### Films that contain niobium and their ionisation energies: finding a match

Let's find which of 13 films that contain niobium reaches an ionisation energy of 6.9 eV, within 0.2 eV. The ionisation energy of each candidate comes from PBE in SIESTA, one at a time. Before these calculations, the crystal structures had already been relaxed with PBEsol.

The table below lists the band gap for every candidate, taken from earlier calculations.

| candidate | crystal structure | film | band gap (eV) |
|---|---|---|---|
| LiNbO2(11-20) | P6_3/mmc | 7.2 Å | 0.459 |
| NbVO5(010) | Cm | 3.7 Å | 2.177 |
| Li2NbBiO6(11-20) | R-3 | 7.8 Å | 0.985 |
| NaNbO3(10-11) | R-3 | 17.7 Å | 3.812 |
| NbP(110) | I4_1md | 8.2 Å | 0.000 |
| TaNbO5(100) | Pmn2_1 | 9.6 Å | 2.026 |
| NbBiTe4(100) | Pmn2_1 | 5.7 Å | 0.397 |
| MgTaNbO6(100) | P-42_1m | 9.5 Å | 2.784 |
| LaNbO4(010) | C2/c | 17.1 Å | 3.464 |
| LiNbO3(11-20) | R3c | 5.1 Å | 3.506 |
| Li2TaNbO6(010) | Amm2 | 6.6 Å | 3.930 |
| LiNbS2(10-10) | P6_3/mmc | 5.8 Å | 0.223 |
| YNbO4(010) | C2/c | 5.5 Å | 3.989 |

We can lean on what is known for films that contain niobium. There, those with a larger band gap have mostly shown a higher ionisation energy, and this guides the choice.

We start with LiNbO3(11-20), and its ionisation energy comes out at 6.2 eV. Since that's too low, we look for a larger band gap. For YNbO4(010) the band gap is 3.989 eV, and the result is 6.8 eV. That's close enough to 6.9 eV: YNbO4(010) comes out at 6.8 eV, and we needed two runs.